The goal is a formation energy of -0.6955 eV/atom, within 0.0200 eV/atom, among 14 crystals that contain cadmium. The candidates are calculated one by one with PBE+D3 in CP2K.

The following table lists the mean atomic mass of all candidates, which is already available.

```json
[
  {"candidate": "Zn2CdSnO4", "structure": "P4mm", "mean atomic mass (u)": 53},
  {"candidate": "CdHgO2", "structure": "P3m1", "mean atomic mass (u)": 86},
  {"candidate": "Zn3CdHg2Se6", "structure": "Cm", "mean atomic mass (u)": 99},
  {"candidate": "Zn3Cd5SeS7", "structure": "R3m", "mean atomic mass (u)": 66},
  {"candidate": "Cd4SeS3", "structure": "Amm2", "mean atomic mass (u)": 78},
  {"candidate": "ZnCdSn2O4", "structure": "I4mm", "mean atomic mass (u)": 60},
  {"candidate": "CdBi2S4", "structure": "I-42d", "mean atomic mass (u)": 94},
  {"candidate": "ZnCd4Se5", "structure": "Imm2", "mean atomic mass (u)": 91},
  {"candidate": "Cd7HgTe2Se6", "structure": "Amm2", "mean atomic mass (u)": 107},
  {"candidate": "ZnCd2SnO4", "structure": "P4mm", "mean atomic mass (u)": 59},
  {"candidate": "Cd4SiSnO8", "structure": "F-43m", "mean atomic mass (u)": 52},
  {"candidate": "BaCd2S3", "structure": "Cmmm", "mean atomic mass (u)": 76},
  {"candidate": "Zn2Cd2SeS3", "structure": "Pm", "mean atomic mass (u)": 66},
  {"candidate": "Mg2Cd2Te3Se", "structure": "C2", "mean atomic mass (u)": 92}
]
```

Earlier results for crystals that contain cadmium show that those with a higher mean atomic mass mostly have a higher formation energy, and this guides which candidate to try next.

For ZnCd2SnO4, the first candidate, the calculation yields -0.9704 eV/atom.

Because the result is too low, we choose Cd4SeS3 next, whose mean atomic mass of 78 u is higher. Its value is -0.6895 eV/atom.

This crystal meets the tolerance, and the search closes after two runs.